### BN (P6_3/mmc): finding the biaxial strain in the plane normal to [001] that gives the wanted minimum direct gap

Target: a minimum direct gap of 5.06 eV for BN (P6_3/mmc), within 0.04 eV. To get there, the biaxial strain in the plane normal to [001] is changed and each run is calculated in the unnamed plane-wave code with r2SCAN+rVV10. Runs can be done only at -4.4, -3.02, 0 and +2.4 %.

Starting at +2.4 %, the calculation gives 4.98 eV.
First run used the outermost setting, and the value was too low. That leaves settings on one side only. Next: −3.02 %, which gives 5.43 eV.
The target lies between the results at −3.02 % and +2.4 %, so 0 % is next. It gives 5.18 eV.
Neighbouring settings 0 % and +2.4 % bracket 5.06 eV, and neither result is within the tolerance. So no setting is found. +2.4 % comes closest with 4.98 eV. Interpolating linearly gives about +1.4 % for the target.

Below are the runs, in the order they were done.

| strain (%) | minimum direct gap (eV) |
|---|---|
| 2.4 | 4.98 |
| −3.02 | 5.43 |
| 0 | 5.18 |